Setting the work function of NbSe2 (P6_3/mmc) by varying the number of layers

We ask at which number of layers the work function of NbSe2 (P6_3/mmc) reaches 5.567 eV, within 0.005 eV. We answer this with PBE+D3(BJ) calculations in GPAW 26.7.0. Calculations are available only at 1, 2, 3 and 5 layers.

We begin with 1 layer, which gives 5.499 eV.

Starting from the end of the range gives a value that falls short of the target. All remaining settings lie on one side. The next choice is 3 layers, giving 5.581 eV.

The values at 1 layer and 3 layers lie on either side of the target. A run at 2 layers in between yields 5.564 eV.

The target, 5.567 eV, is thus met within the tolerance. In total the search took three runs.